For MoN (P6_3mc), the strain along [0001] under uniaxial stress was sought at which the mean nearest-neighbour distance equals 2.158 Å, within 0.001 Å. The answer was obtained from PBE calculations in VASP. Only -2, -1, 0, +1 and +2 % are available as settings for these runs.

A first run was made at 0 % and gave 2.150 Å.

So far the value is too low. The next setting, +1 %, was picked on the side indicated by the fact that stretching a crystal usually moves its atoms apart, and it gave 2.154 Å.

From a straight line through the last two runs, the target is expected at about +2.0 %. The closest available setting is +2 %, and it gave 2.158 Å.

This lies within the tolerance, and the search was stopped after three runs.